**Which of the films that contain palladium has the wanted surface energy**

Here is how I searched 14 films that contain palladium for a surface energy of 1.618 J/m², within 0.060 J/m². The runs used PBEsol in VASP, one candidate at a time.

Here is the mean nearest-neighbour distance of each candidate from earlier calculations.

```
candidate,crystal structure,film,mean nearest-neighbour distance (Å)
Pd3B(001),Pnma,4.8 Å,2.042
Ag2PdSn(100),Pmn2_1,4.7 Å,2.764
NbPd3(100),I4/mmm,7.8 Å,2.647
NiPdSn2(100),Pmn2_1,3.9 Å,2.513
Mg3Pd(111),Cu3Au type,4.8 Å,2.717
NiPdGe(100),Pmn2_1,3.9 Å,2.411
Pd2As(10-10),P-62m,11.6 Å,2.472
CoPd(10-10),R-3m,3.8 Å,2.448
LaPd2Sb2(100),P4/nmm,9.3 Å,2.714
PdPtGe2(100),Pmn2_1,3.6 Å,2.515
AgPd2Sn2(11-20),P3m1,6.7 Å,2.681
AuPd2Sn2(11-20),P3m1,8.9 Å,2.679
MnPdTe2(11-20),P-3m1,4.1 Å,2.628
PdSbSe(001),P2_13,6.3 Å,2.564
```

The choice follows a trend seen for films that contain palladium: where the mean nearest-neighbour distance is larger, the surface energy is mostly lower. The first run was for PdSbSe(001). It gave a surface energy of 0.626 J/m². The result was below the target. So I went to a smaller mean nearest-neighbour distance and chose NiPdGe(100) (2.411 Å). That gave 1.640 J/m². That matches 1.618 J/m² within the tolerance. This is the one. It took two runs.